### Step by step: choosing the biaxial strain in the (110) plane for a wanted in-plane stress in HgAl2Se4 (I-4)

Here we want to know what biaxial strain in the (110) plane brings the in-plane stress of HgAl2Se4 (I-4) to −1.59 GPa, within a tolerance of 0.20 GPa. Each step is a calculation with PBEsol using VASP 6.6.1. Before you choose, check which settings are available. The calculations exist only for -3, -1.5, +1.5 and +3 %.

The first calculation, at +1.5 %, gives 1.09 GPa. So far the value is too high. Since more stretching needs more tensile stress, the next setting should lie on the side this points to, so we try −1.5 %. It gives −1.16 GPa. That moved toward the target but fell short. The next run is at −3 %, further along, and gives −2.34 GPa. The search ends without a match. The target of −1.59 GPa lies between the results for −3 % and −1.5 %, which are neighbouring settings, but neither result is within the tolerance. The closer one is −1.5 %, with −1.16 GPa. A straight line between the two results reaches the target at about −2.0 %.